We search 17 crystals of three elements for a minimum direct gap of 2.82 eV, within 0.10 eV, using LDA calculations in VASP 6.6.1, one candidate after another. Known from earlier calculations, the formation energy of each candidate is given in the following table.

| candidate | structure | formation energy (eV/atom) |
|---|---|---|
| ZrGe3O8 | P2/m | -2.464 |
| Ba3GeO5 | I4/mcm | -2.825 |
| MgTiO3 | R-3 | -3.381 |
| TaSbO5 | I4mm | -2.187 |
| SnSiO4 | P-3m1 | -2.127 |
| Ba3HfO5 | I4/mcm | -3.209 |
| NaInF4 | R-3m | -2.816 |
| NaTlO2 | R-3m | -1.384 |
| MgZn5O6 | P3m1 | -1.935 |
| Al7AsP6 | R3m | -0.582 |
| Ga5InN6 | P3m1 | -0.664 |
| Sn2Se3S | P3m1 | -0.387 |
| Zn5HgSe6 | P3m1 | -0.565 |
| Rb5SeCl3 | P-62m | -1.531 |
| Si7SnC8 | P3m1 | -0.059 |
| Sc2InN3 | C2/m | -1.521 |
| Hf2SiN4 | Pm | -1.524 |

For crystals of three elements, the formation energy and the minimum direct gap mostly move in opposite directions in earlier results, with a higher formation energy going with a smaller minimum direct gap. The choice below follows this.

We start with MgTiO3. Its minimum direct gap comes out as 3.61 eV.

The result is too high, so the search moves to a higher formation energy. For Ba3GeO5, with -2.825 eV/atom, the value is 2.83 eV.

This crystal matches the target of 2.82 eV within the tolerance, so it is the one we were looking for.